Target: an ionisation energy of 4.545 eV, within 0.040 eV. Candidates: 8 films that contain bismuth. Each is calculated in turn with r2SCAN+rVV10 in VASP 6.6.1. Structures were not relaxed in this step. They had been relaxed beforehand with PBEsol. The band gap of each candidate is known from earlier calculations. The values are listed below.

```
candidate,crystal structure,film,band gap (eV)
BaLaHfBiO6(001),–,"9 Å, Bi at the surface",3.2
GaBi(110),zinc blende,4.5 Å,0.8
Al3InBi3As(010),Cm,4.4 Å,1.5
Bi2Se3(100),Pnma,5.8 Å,1.3
KBiS2(11-20),R-3m,6.1 Å,1.0
GaBiO3(11-20),R3c,5.5 Å,2.8
Bi2O3(001),P-42_1c,11.1 Å,2.1
AgBiS2(11-20),R-3m,8.0 Å,1.0
```

Guide for the search: earlier results for films that contain bismuth. In these, the ionisation energy is mostly higher where the band gap is larger.

The search starts with Bi2Se3(100). The calculated ionisation energy is 5.652 eV. Since the value is too high, GaBi(110) follows. Its band gap of 0.8 eV is smaller. The calculation gives 4.548 eV. GaBi(110) meets the target with 4.548 eV. The search took two runs.